## Finding the pressure that gives PbTe (rock salt) its wanted minimum direct gap

This search asks at which pressure PbTe (rock salt) reaches a minimum direct gap of 0.97 eV, within 0.01 eV. GPAW 26.7.0 with HSE06@PBE supplies the values. The crystal structures come from an earlier relaxation with PBEsol. Only the settings 0, 0.5, 1, 1.5 and 2 GPa are available for a run, and the search stays within them.

We start at 0 GPa and obtain 1.00 eV.

The search starts at the end of the available range, but the value there is too high. As a result, every remaining candidate lies on one side, and 1 GPa comes next. It yields 0.94 eV.

Drawing a straight line through the last two results, we expect the target at about 0.50 GPa. The closest setting we can use is 0.5 GPa, which yields 0.97 eV.

That is close enough to the target of 0.97 eV, and the search ends here.